**Among crystals that contain selenium, a crystal with the wanted shear modulus**

We are looking among 12 crystals that contain selenium for one with a shear modulus of 24.79 GPa, to within 1.00 GPa. Each candidate is calculated separately with PET-OMat-S in UPET.

The following table collects the volume per atom of the candidates from earlier calculations.

| candidate | structure | volume per atom (Å³) |
|---|---|---|
| PtSe | P4_2/mmc | 22.22 |
| CaMgGaAgSe4 | I-4 | 28.41 |
| LiInCo4Se8 | F-43m | 19.97 |
| AlGaIn2Se4S2 | P1 | 22.93 |
| Zn6Te3SeS2 | P31m | 25.39 |
| Ca3SeS2 | P-3m1 | 24.40 |
| Zn2Cd2Te2SeS | Pm | 28.71 |
| SnPbSeO2 | P4/mmm | 18.93 |
| AuSnTeSe | R3m | 25.66 |
| Hf5Se4 | I4/m | 21.31 |
| BeCd4Te4Se | R3m | 32.23 |
| AlGa2Cd3As3Se3 | Cm | 26.50 |

For crystals that contain selenium, earlier results show a shear modulus that is mostly lower where the volume per atom is larger. We let this guide which candidate to try.

The first candidate is CaMgGaAgSe4. Its shear modulus comes out as 10.64 GPa. To bring the value up we choose a smaller volume per atom: Ca3SeS2 has 24.40 Å³ and gives 36.17 GPa. Drawing a straight line through the last two points, we expect the target near a volume per atom of 26.19 Å³. So we take AlGa2Cd3As3Se3 (26.50 Å³) and get 25.13 GPa. That meets the target of 24.79 GPa within the tolerance, and the search stops here.